Calculations with PBEsol in GPAW with local orbitals are used to find at which thickness of a film with (11-20) faces the ionisation energy of AlGa3Sb4 (P3m1) comes to 4.77 eV, within 0.02 eV. Runs could be performed at 4.3, 6.5, 8.6 and 10.8 Å and at no other settings.

The search begins at 10.8 Å, which gives 4.68 eV.

With the first run placed at the extreme end of the range and its result too low, the search could only move in one direction. 6.5 Å was therefore tried next, giving 4.86 eV.

The runs at 6.5 Å and 10.8 Å lie on either side of the target. At 8.6 Å, between them, the value is 4.76 eV.

That result is within the tolerance, and no further runs were needed.